Matching a wanted maximum atomic spin moment among crystals that contain gallium

Which of 12 crystals that contain gallium has a maximum atomic spin moment of 1.310 μB, within 0.100 μB? We calculate the maximum atomic spin moment of one candidate at a time with LDA in GPAW 26.7.0.

The following table collects the density of states near the Fermi level of each candidate, as known from earlier calculations.

| candidate | structure | DOS within 0.2 eV of the Fermi level (states/eV per atom) |
|---|---|---|
| GaNi3 | Cu3Au type | 1.02 |
| Mn3GaN | Pm-3m | 0.67 |
| MnGa | P4/mmm | 0.50 |
| TiGaFe2 | Heusler | 0.96 |
| MnGaSn | P4/nmm | 0.74 |
| MnGaPt | P6_3/mmc | 0.53 |
| MnGaCo2 | Heusler | 0.51 |
| GaFeAg2Te4 | I-4 | 0.68 |
| GaFeCo2 | Heusler | 0.40 |
| GaCo2Re | Heusler | 1.75 |
| MnGaNi2 | I4/mmm | 0.64 |
| GaCo3N | Pm-3m | 0.90 |

In earlier results for crystals that contain gallium, candidates whose density of states near the Fermi level is higher mostly have a maximum atomic spin moment that is smaller. This guides which one the search tries.

MnGaNi2 goes first, with a maximum atomic spin moment of 2.917 μB. That is too high, so we pick a crystal with a higher density of states near the Fermi level: GaNi3, with 1.02 states/eV per atom. It gives 0.216 μB. On a straight line, the target sits at a density of states near the Fermi level around 0.87 states/eV per atom. We pick GaCo3N, whose density of states near the Fermi level of 0.90 states/eV per atom comes closest, and obtain 0.592 μB. Drawing a straight line through the latest two points, we expect the target at a density of states near the Fermi level of about 0.67 states/eV per atom. Mn3GaN, with 0.67 states/eV per atom, is the nearest choice and returns 0.889 μB. For a crystal that meets the target of 1.310 μB, the results and the search rule call for a density of states near the Fermi level from 0.64 states/eV per atom to 0.67 states/eV per atom. That is where the search stops, because no untried candidate falls in the range. The closest value so far, 0.889 μB, belongs to Mn3GaN.